This workflow looks for the pressure that brings the lattice parameter a of NiAuSe2 (Amm2) to 17.11 Å, with a tolerance of 0.02 Å. The calculations use PBEsol in VASP. Calculations are possible at 0, 1.5, 3, 4.5 and 6 GPa. Settings in between these values are not covered.

Starting at 3 GPa, the calculation returns 16.87 Å.

So far the value is too low. It is known that pressure usually shortens the lattice parameters, and this points to 0 GPa as the next setting. The run there returns 17.12 Å.

This result is within the tolerance, so the search ends here.

From an interpolation between the calculated runs, the value of exactly 17.11 Å corresponds to about 0.12 GPa.